This section finds, by PBE calculations in GPAW 26.7.0, the thickness of a film with (100) faces at which the density of states near the Fermi level of Y3Al2 (P4_2/mnm) comes within 0.009 states/eV per atom of 1.185 states/eV per atom. Calculations are available only at 4.1, 8.2, 12.4 and 16.5 Å.

At 16.5 Å, the calculation yields 1.145 states/eV per atom. Run 1 was placed at a boundary setting and returned a value below the target. All remaining candidates lie on one side of it. The next run, at 12.4 Å, returned 1.185 states/eV per atom. This satisfies the tolerance for the target value 1.185 states/eV per atom, and the search ends after two runs.